For TiC (rock salt), we look for the pressure that gives an entropy at 298 K of 12.90 J/(K·mol of atoms) within 0.05 J/(K·mol of atoms). The entropy at 298 K is calculated with PET-OMAD-S, using UPET 0.3.1. For this question, the set of allowed settings is fixed: 0, 3, 6 and 12 GPa.

Run 1 is at 0 GPa and gives 13.13 J/(K·mol of atoms). The result of the first run, made at the edge of the range of settings, was above the target. This leaves settings on one side only. Of these, 6 GPa is run next, with the result 12.70 J/(K·mol of atoms). The linear estimate from the last two runs is about 3.2 GPa. At 3 GPa, the nearest available setting, the result is 12.92 J/(K·mol of atoms). This lies within the tolerance around the target, and the search is complete after three runs.